The aim here is to find the number of layers at which the band gap of W3Se2S4 (Cm) reaches 0.64 eV, within 0.06 eV. Calculations with LDA in SIESTA 5.4.2 provide the answer. Before these calculations, the crystal structures had been relaxed with a different method, PBE+D3(BJ). Runs are available at 1, 2, 3 and 4 layers and at no other settings.

At 1 layer, the opening run comes out at 1.88 eV.

The search began at the edge of the range, where the result turned out too high. That narrowed the options to settings on one side only, and the following run, with 2 layers, gives 1.23 eV.

Since the last step was on course but too small, the next run is placed further along, at 3 layers, and yields 0.89 eV.

That moved in the right direction without quite getting there, and a run further on at 4 layers gives 0.61 eV.

The result sits close enough to the target to count as a hit, and the search finishes after four runs.